The question here is at which biaxial strain in the (0001) plane the mean nearest-neighbour distance of ZnSnO3 (R-3) comes within 0.0007 Å of 2.0223 Å. I answered it with rigid-ion Morse calculations in LAMMPS. My runs can be set up at 0, +0.5, +1 and +1.5 % and nowhere else.

A first calculation at 0 % gives 2.0128 Å.

So far the value is too low. Since stretching a crystal usually moves its atoms apart, I moved to +1 %, which gives 2.0222 Å. The result meets the target of 2.0223 Å within the tolerance, so the search ends after two runs.